Tuning the mean nearest-neighbour distance of BaSrHf2O6 (P4/mmm) by pressure

The workflow varies the pressure for BaSrHf2O6 (P4/mmm). It stops when the calculated mean nearest-neighbour distance is within 0.0020 Å of 2.1911 Å. All runs use PBEsol in the unnamed plane-wave code. Calculations are restricted to the settings 0, 2.5, 5, 7.5 and 10 GPa.

At 7.5 GPa, the first run gives 2.1987 Å. The current value is too high. It is known that pressure usually brings the atoms closer together. The search therefore moves to 10 GPa, which gives 2.1899 Å. This value lies within the tolerance. The search is complete after two runs. The exact target of 2.1911 Å corresponds to about 9.66 GPa, interpolated from the runs.